Find, among 15 point defects in crystals that contain nickel, one with a defect formation energy of 0.53 eV within 0.10 eV. Each candidate is calculated in turn with PBE in the unnamed plane-wave code.

Below, maximum shift of a host atom for each candidate, taken from earlier calculations.

```
candidate    crystal structure                                                                 defect  max. shift of a host atom (Å)
Co4NiSi10                 C2/m                                      Si interstitial, cell of 31 atoms                           1.95
Ni3Cu2AgSn2               Cmmm            Sn-on-Cu antisite (next to 8 Ni and 4 Sn), cell of 32 atoms                           0.22
TiNi                    P2_1/m  Ni vacancy, −1.5% biaxial strain in the (010) plane, cell of 23 atoms                           0.10
TiCoNiSi6                 P3m1                                       H interstitial, cell of 37 atoms                           0.09
FeNiPt                      Cm             Ni vacancy (next to 3 Fe, 3 Ni and 6 Pt), cell of 35 atoms                           0.07
CoNiSi2                   P2_1                                    Ni-on-Co antisite, cell of 32 atoms                           0.04
Ni7IrSi6Ge2                 Pm                                      Si interstitial, cell of 33 atoms                           1.83
Ni2SiGe                 P2_1/m                             Ni vacancy (site 1 of 2), cell of 31 atoms                           0.13
MnCoNi6                 P4/mmm                                    Ni-on-Mn antisite, cell of 32 atoms                           0.03
Co2NiSi6                I4/mmm                                    Si-on-Co antisite, cell of 45 atoms                           0.16
ZrNiRuSi2                I-4m2                                           Ru vacancy, cell of 24 atoms                           0.21
Ni3PdSi4                P2_1/m                             Ni vacancy (site 1 of 3), cell of 31 atoms                           0.31
CoNi2B3                   Amm2                              B vacancy (site 3 of 4), cell of 35 atoms                           0.07
MnNiP                    P-62m                                     P-on-Mn antisite, cell of 27 atoms                           0.39
Ni3W2Si               P6_3/mmc                                            W vacancy, cell of 35 atoms                           0.04
```

Use the trend found earlier for point defects in crystals that contain nickel: a larger maximum shift of a host atom mostly means a higher defect formation energy.

Calculating the Ni vacancy in TiNi first yields a defect formation energy of 1.20 eV. To bring the value down, we choose a smaller maximum shift of a host atom. The Ni-on-Mn antisite in MnCoNi6 has 0.03 Å and gives 0.50 eV. The search ends here: this crystal is the one sought, after two runs.